Out of 9 crystals of space group Imm2 that contain antimony, we want the one with a density of states near the Fermi level of 0.099 states/eV per atom, give or take 0.010 states/eV per atom. Each candidate gets its own PBE run in GPAW.

What we know going in is the mean atomic mass of every candidate:

```
candidate   mean atomic mass (u)
TaNbSbAs                   117.6
InAu2Sb3                   145.7
B5Sb3N2                     44.7
La2Tl2Sb2O                 135.2
InSbTe2Se                  114.2
BiSbTe2Se                  133.0
InB2Sb3                     83.6
Ga2SbAs3                    81.0
BaSrSb                     115.6
```

For crystals of space group Imm2 that contain antimony, a higher mean atomic mass mostly goes with a higher density of states near the Fermi level. That is what earlier results show. So it guides our choice. Start with Ga2SbAs3. It comes out at 0.198 states/eV per atom. That's above the target. We go for a lower mean atomic mass: B5Sb3N2, with 44.7 u. Result: 0.107 states/eV per atom. That is close enough to 0.099 states/eV per atom. We are done after two runs.